Which of the crystals that contain barium has the wanted density

We look for a crystal with a density of 8.360 g/cm³ within 0.100 g/cm³ among 13 crystals that contain barium. Each candidate gets its own LDA+U calculation in VASP 6.6.1.

The candidates and their known mean atomic masses:

| candidate | structure | mean atomic mass (u) |
|---|---|---|
| BaMnO3 | P6_3/mmc | 48 |
| BaZrO3 | cubic perovskite | 55 |
| BaPbO3 | cubic perovskite | 79 |
| BaZr2PbO6 | P4/mmm | 62 |
| Ba2HfTiO6 | P4/mmm | 60 |
| BaSnO3 | cubic perovskite | 61 |
| BaSrZr2O6 | P4/mmm | 50 |
| BaSrMn2O6 | P-6m2 | 43 |
| BaSrHf2O6 | P4/mmm | 68 |
| BaHf2PbO6 | P4/mmm | 80 |
| BaTi2PbO6 | P4/mmm | 54 |
| BaSrTi2O6 | P4/mmm | 42 |
| BaSn2PbO6 | P4/mmm | 68 |

We let earlier results guide the choice: for crystals that contain barium, the density is mostly higher where the mean atomic mass is higher. A first calculation for BaSrZr2O6 yields 5.945 g/cm³. The result falls short of the target. Next comes BaPbO3, whose mean atomic mass is higher at 79 u, and it yields 8.326 g/cm³. This meets the target 8.360 g/cm³, so this crystal is the one we look for. The search ends after two runs.